### Search over biaxial strain in the (0001) plane for a given in-plane stress of Si3Ge3N8 (P-6)

The question is which biaxial strain in the (0001) plane brings the in-plane stress of Si3Ge3N8 (P-6) to -5.11 GPa, with a tolerance of 0.90 GPa. It is answered with PET-OMAD-S calculations in UPET. No runs can be made at settings other than -2, -1, +1 and +2 %.

The search begins at -2 %, which gives -9.03 GPa. The value so far is too low. Since more stretching needs more tensile stress, the next setting is -1 %, which gives -4.50 GPa. This run is within the tolerance. No further settings are tried. Exactly -5.11 GPa would correspond to about -1.13 %, by interpolation between runs.